In this example we search among 10 crystals of space group C222. The goal is a band gap of 3.53 eV, within 0.20 eV. We run PBE calculations in CP2K, one candidate after another. Keep in mind how the structures were prepared. They were relaxed earlier with LDA. The table below lists the mean atomic mass of every candidate. These values are already known.

```
candidate,mean atomic mass (u)
HfTi3O8,37.5
Si2GeO6,25.0
W2MoSi6,70.2
Zn5CdTe6,100.4
ZrSi2O6,27.0
Ta4Al11Ni,67.5
Lu2FeNi3B4C2,54.1
TiSi2O6,22.2
HfSi2O6,36.7
Si2SnO6,30.1
```

Earlier results for crystals of space group C222 show a trend. Those with a higher mean atomic mass mostly have a smaller band gap. We use this to guide our choice. Let us begin with HfTi3O8. Its band gap is 2.32 eV. The value lies below the target. The next candidate should have a lower mean atomic mass. Si2GeO6 has 25.0 u, and it gives 4.82 eV. A straight line through the last two results puts the target at a mean atomic mass of about 31.5 u. Of the remaining candidates, Si2SnO6 comes nearest (30.1 u), and it gives 3.63 eV. This crystal fits. The search is over.